Which of 15 crystals that contain fluorine has a Young's modulus of 87 GPa, within 3 GPa? To answer this, MACE-MPA-0 calculations in MACE were run for one candidate at a time.

The volume per atom of each candidate was known from earlier calculations and is listed below.

```
candidate          structure  volume per atom (Å³)
MgF2                  rutile                11.422
Pt3PO4F3                  R3                17.321
MnNiF6                   R-3                12.228
ZrCoF6                 Fm-3m                17.085
CsMnF3      cubic perovskite                17.132
Na2ClF                P4/mmm                19.141
Mg3FeF8                 Cmmm                11.822
MnGa2FeF10              C2/m                13.611
KMnF3       cubic perovskite                15.643
ZrZnF6                 Fm-3m                17.163
MnCoF4                  Cmm2                13.318
Zn3CoF8                 C2/m                12.303
NiHgF3      cubic perovskite                13.495
K2NaCrF6               Fm-3m                15.289
MgMn3F8                 Immm                13.406
```

The choice of candidates followed a trend seen in earlier results for crystals that contain fluorine: where the volume per atom was larger, the Young's modulus was mostly lower.

The first calculation, for CsMnF3, returned 78 GPa. Since the value fell short of the target, ZrCoF6 was chosen for its smaller volume per atom of 17.085 Å³. Its result was 71 GPa. Against expectation, ZrCoF6 moved the result away from the target, showing that the volume per atom did not account for everything. The search continued. Since the value fell short of the target, KMnF3 was chosen for its smaller volume per atom of 15.643 Å³. Its result was 77 GPa. A straight line through the last two results put the target at a volume per atom of about 13.240 Å³. Of the remaining candidates, MnCoF4 came nearest (13.318 Å³) and gave 87 GPa. The match was found here, after four runs.